The aim was to identify, among 10 crystals that contain boron, a crystal whose shear modulus equals 152 GPa to within 9 GPa. Calculations at the LDA level were run with VASP for one candidate at a time. From earlier calculations, the following values of formation energy are available for the candidates.

| candidate | structure | formation energy (eV/atom) |
|---|---|---|
| MgB2 | P6/mmm | −0.1578 |
| B3SbAsP | Imm2 | 0.0619 |
| B6Sb5As | P3m1 | 0.3456 |
| TiB2 | P6/mmm | −1.1415 |
| Al2InBSb4 | Pm | 0.1231 |
| InB3N4 | P-43m | −0.5412 |
| InBN2 | P-4m2 | −0.3029 |
| GaBSb2 | P3m1 | 0.3079 |
| BN | zinc blende | −1.6028 |
| AlBSbN | R3m | −0.3316 |

The selection is guided by earlier results for crystals that contain boron, in which a higher formation energy mostly went with a lower shear modulus.

1. The first candidate was B6Sb5As, for which a shear modulus of 92 GPa was obtained.
2. Since the last result was too low, a candidate with a lower formation energy was taken. For B3SbAsP (0.0619 eV/atom), 120 GPa was obtained.
3. A linear estimate from the last two results indicated a formation energy of about −0.2623 eV/atom. The nearest remaining candidate, InBN2 (−0.3029 eV/atom), yielded 120 GPa.
4. A result below the target was obtained, so InB3N4 was selected, having a lower formation energy of −0.5412 eV/atom. The calculation gave 158 GPa.

This crystal meets the tolerance and is recorded as the result of the search, which required four runs.